Task: find the share of Ni replaced by Al at which NiCuSb2 (P-3m1) has a lattice parameter c of 5.1164 Å, within 0.0010 Å. The runs use PET-MAD-S 1.6 in UPET 0.3.1. The choice of setting is limited to 0, 11.11, 16.67 and 25 %.

First run: 16.67 %. Result: 5.1202 Å. Too high. One point cannot show the direction. We try 11.11 % and get 5.1166 Å. This meets the target 5.1164 Å. No further runs are needed.